# Which strain along [001] under uniaxial stress gives AlInP2 (P-4m2) the volume per atom we want

At what strain along [001] under uniaxial stress does AlInP2 (P-4m2) reach a volume per atom of 22.21 Å³, to within 0.01 Å³? I run LDA calculations in ABINIT 10.8.3 to answer that. The available runs cover 0, +0.8, +1.6 and +2.4 %, with nothing in between.

At 0 %, the first run comes out at 22.16 Å³. The value so far is too low. Since stretching a crystal usually gives it more volume, I move to +1.6 %, which gives 22.27 Å³.

A straight line through the last two results points to about +0.73 %. I run +0.8 %, the closest setting available, and it gives 22.21 Å³. That is within the tolerance, and the search stops here.